## Searching crystals of space group Cm that contain phosphorus for a specified density

Among 10 crystals of space group Cm that contain phosphorus, one with a density of 4.8 g/cm³ to within 0.1 g/cm³ is sought. Candidates are calculated one after another, using PBE+D3(BJ) in SIESTA 5.4.2. For each candidate, the mean atomic mass is known in advance. The values are as follows.

| candidate | mean atomic mass (u) |
|---|---|
| Ga3SbAsP | 72.8 |
| In3SbAsP | 95.4 |
| AlGa7SbP7 | 53.4 |
| In7SbAs2P4 | 85.7 |
| Ga4In4As3P5 | 69.9 |
| Al3SbAsP | 51.4 |
| Al6SbAsP4 | 40.2 |
| AlGa3As2P2 | 56.0 |
| Ga8SbP7 | 56.0 |
| Al2Ga2As3P | 56.1 |

Earlier results show that for crystals of space group Cm that contain phosphorus the density is mostly higher when the mean atomic mass is higher. The choice of candidates follows this trend.

For the first candidate, In3SbAsP, the density comes out as 5.3 g/cm³. As the result lies above the target, In7SbAs2P4 is chosen next for its lower mean atomic mass of 85.7 u. It yields 5.1 g/cm³. A straight line through the last two results places the target at a mean atomic mass of about 71.2 u. Of the remaining candidates, Ga4In4As3P5 comes closest, at 69.9 u, and gives 4.8 g/cm³. This meets the target within the tolerance, and the crystal sought is thus identified.